This section traces a search for the thickness of a film with (100) faces at which the minimum direct gap of MgGeO3 (C2/m) equals 1.88 eV, within 0.01 eV, based on LDA calculations performed in CP2K. The geometries were taken from an earlier relaxation with PBEsol. Calculations are available only at the following settings: 5.3, 10.7, 16 and 21.3 Å.

A first calculation at 5.3 Å gives a value of 1.62 eV. Starting from an end setting, the search obtained a value below the target, so only settings on the opposite side remain under consideration. Of these, 16 Å is taken next and gives 1.84 eV. The direction was correct, though the step was not large enough. At 21.3 Å, further on, the value is 1.88 eV. This meets the target of 1.88 eV within the tolerance, which concludes the search after three runs.

Taken together, the runs described above are shown in the table that follows, in the order they were completed.

```
thickness (Å)  minimum direct gap (eV)
5.3                               1.62
16                                1.84
21.3                              1.88
```